### Screening of crystals of space group P4/mmm that contain oxygen for Fermi velocity

The search seeks, among 10 crystals of space group P4/mmm that contain oxygen, one with a Fermi velocity of 3.7 ×10⁵ m/s to within 0.1 ×10⁵ m/s, calculating each candidate in turn with LDA in VASP. The mean nearest-neighbour distance of each candidate, known from earlier calculations, is listed below.

| candidate | mean nearest-neighbour distance (Å) |
|---|---|
| NaInO | 2.2403 |
| CdCuO2 | 2.0312 |
| WBrO2 | 2.0552 |
| CsCeO2 | 2.4191 |
| WO2F | 1.9140 |
| CuScO2 | 2.0028 |
| CdHgO2 | 2.3621 |
| CaCuO2 | 2.0292 |
| CuPbO2 | 2.1029 |
| SrCuO2 | 2.0844 |

In earlier results for crystals of space group P4/mmm that contain oxygen, those with a larger mean nearest-neighbour distance mostly showed a lower Fermi velocity. Candidates are chosen with this in mind. Starting with CuScO2, the result is 5.5 ×10⁵ m/s. The value is too high. CuPbO2 is calculated next, because its mean nearest-neighbour distance of 2.1029 Å is larger. The result is 4.7 ×10⁵ m/s. The last two results, joined by a straight line, point to a mean nearest-neighbour distance near 2.2280 Å. Among those left, NaInO at 2.2403 Å is closest, and it gives 6.2 ×10⁵ m/s. Against the rule of thumb, NaInO lies further from the target, a sign that mean nearest-neighbour distance is not all that counts. To lower the result, CsCeO2, with a larger mean nearest-neighbour distance of 2.4191 Å, is calculated next: 1.1 ×10⁵ m/s. From the last two results, a linear estimate gives a mean nearest-neighbour distance of about 2.3279 Å. The closest candidate left is CdHgO2 (2.3621 Å), which gives 3.7 ×10⁵ m/s. The search ends here, as this crystal fulfils the requirement.